Using PBEsol in GPAW 26.7.0, we calculate the mean nearest-neighbour distance of 11 crystals of space group P3m1 one by one until a value of 2.27 Å, within 0.03 Å, is found.

Before the search begins, the mean atomic mass is known for all candidates. The values are listed below.

```
candidate   mean atomic mass (u)
Ba3Te2Se                  124.36
PdTeSe                    104.33
AlIn3P4                    61.92
Si2Ge4SnPb                 84.07
WSnC2                      81.64
Mg3HgSe2S2                 61.95
HfTiSn2O8                  49.31
ZrAl2W3C2                  90.09
AuGe2SbTe5                122.44
AlInAsP                    61.92
Si5Ge6C                    49.02
```

Earlier results for crystals of space group P3m1 show that those with a higher mean atomic mass mostly have a larger mean nearest-neighbour distance. We use this to guide the choice among the candidates.

The first candidate is Mg3HgSe2S2. Its mean nearest-neighbour distance is 2.51 Å. Too high. Following the rule of thumb, we move to a lower mean atomic mass and calculate Si5Ge6C (49.02 u), which gives 2.30 Å. With this value inside the tolerance, the search is complete after two runs, and this crystal is the one sought.